Using PBEsol in VASP, we calculate the maximum atomic spin moment of 11 crystals with the half-Heusler structure one by one until a value of 0.430 μB, within 0.100 μB, is found.

The table below lists the volume per atom of the candidates, as obtained in earlier calculations.

| candidate | volume per atom (Å³) |
|---|---|
| TiFeSb | 16.871 |
| HfCoSi | 15.582 |
| TmNiBi | 21.771 |
| HoNiSb | 20.541 |
| TmNiAs | 17.927 |
| VNiP | 12.974 |
| TmNiP | 16.706 |
| ErAuSn | 24.604 |
| MgMnBi | 22.788 |
| MnPtSn | 19.086 |
| TmNiSb | 20.457 |

For crystals with the half-Heusler structure, earlier results indicate that the maximum atomic spin moment is mostly larger when the volume per atom is larger. The search makes use of this. A first calculation for TmNiBi yields 1.462 μB. With the result above the target, we continue with TmNiAs, whose volume per atom is smaller at 17.927 Å³. It gives 1.526 μB. The result for TmNiAs moved away from the target, against the rule of thumb, so the volume per atom is not all that counts. The search continues. With the result above the target, we continue with HfCoSi, whose volume per atom is smaller at 15.582 Å³. It gives 0.414 μB. This value agrees with the target of 0.430 μB within the tolerance, so this crystal is the one looked for.